## Searching crystals of three elements for a wanted band gap

The aim is to find, among 14 crystals of three elements, a crystal whose band gap is 3.4 eV within 0.2 eV. We calculate one candidate after another, using r2SCAN0 in VASP. The calculations start from structures that had already been relaxed with PBEsol. The mean atomic mass needs no new calculation. The values for all candidates are these:

| candidate | mean atomic mass (u) |
|---|---|
| ZrSiO4 (P2) | 30.55 |
| HfSn3O6 (P4/mmm) | 63.06 |
| InAgO2 (P6_3/mmc) | 63.67 |
| ZnIn2Se4 (I-4) | 87.27 |
| AlIn2As3 (P3m1) | 80.23 |
| MgCoO2 (Pmc2_1) | 28.81 |
| KCuO2 (Cmcm) | 33.66 |
| Li4PCl (R-3m) | 15.70 |
| CdHg4Te5 (R3m) | 155.28 |
| CsB3H3 (Fm-3m) | 24.05 |
| Cd2TeS (P3m1) | 96.12 |
| TiGeO3 (cubic perovskite) | 33.70 |
| TaAlO4 (P-4m2) | 45.32 |
| Mg2AsI (P3m1) | 62.61 |

For crystals of three elements, earlier results suggest that the band gap is mostly smaller where the mean atomic mass is higher. We let this guide the search.

TiGeO3 goes first, with a band gap of 4.1 eV. That is too high, so next comes a crystal with a higher mean atomic mass: TaAlO4, whose mean atomic mass is 45.32 u. It gives 5.7 eV. The result for TaAlO4 moved away from the target, against the rule of thumb, so the mean atomic mass is not all that counts. We carry on with the search. To bring the result down, we choose Cd2TeS, whose mean atomic mass is higher at 96.12 u. The calculation gives 1.9 eV. Drawing a straight line through the last two points, we expect the target at a mean atomic mass of roughly 76.07 u. AlIn2As3, with 80.23 u, is nearest among those left. Its result is 1.9 eV. To bring the result up, we choose Mg2AsI, whose mean atomic mass is lower at 62.61 u. The calculation gives 3.4 eV. Its value matches the target of 3.4 eV within the tolerance, so this is the crystal the search was meant to find.